Which of 15 crystals that contain gallium has a band gap of 1.99 eV, within 0.08 eV? The band gap is calculated with rSCAN in GPAW 26.7.0, one candidate at a time. The crystal structures come from an earlier relaxation with r2SCAN. For all candidates the mean atomic mass is known beforehand:

| candidate | structure | mean atomic mass (u) |
|---|---|---|
| Ga4Sb2AsP | Cm | 78.5 |
| Sc3Ga2InN6 | C2 | 39.4 |
| GaP | zinc blende | 50.3 |
| AlGa3SbN3 | Pmm2 | 50.0 |
| ScAl2Ga3N6 | Cm | 32.7 |
| Al3GaSb2As2 | Cmm2 | 68.0 |
| Ga3AsPN | Imm2 | 54.8 |
| Al2GaAsP2 | Imm2 | 43.4 |
| Ga5As3P2 | Imm2 | 63.5 |
| Ga4BiSbAsP | Cm | 89.4 |
| GaBAsN | Pmn2_1 | 42.4 |
| GaInSb2 | C222 | 107.0 |
| Ga2InAs3 | Cm | 79.8 |
| Al6GaAs6N | Cm | 49.7 |
| GaP | rock salt | 50.3 |

For crystals that contain gallium, earlier results link a higher mean atomic mass to lower values of band gap in most cases, which guides the choice of candidate.

1. The first candidate is Ga4Sb2AsP, with a band gap of 0.00 eV.
2. The value is too low, so Sc3Ga2InN6 is tried next for its lower mean atomic mass of 39.4 u. It gives 2.02 eV.

Being close enough to 1.99 eV, this crystal ends the search.